## Search over pressure for a wanted volume per atom in Cu2PbPN (P4/mmm)

At which pressure does the volume per atom of Cu2PbPN (P4/mmm) reach 15.32 Å³, within 0.05 Å³? Answered by PET-OMat-S calculations in UPET 0.3.1. Settings other than 0, 2, 4 and 6 GPa cannot be run.

Run 1, at 0 GPa, gives 16.42 Å³.

Pressure lowers the volume per atom. With the value too high, this points to 2 GPa, which gives 15.97 Å³.

The last two points, joined by a straight line, give about 4.9 GPa. Closest available is 4 GPa, giving 15.65 Å³.

A straight line through the last two runs reaches the target near 6.1 GPa. The nearest available setting is 6 GPa, which gives 15.33 Å³.

The target of 15.32 Å³ is met within tolerance, so the search stops here.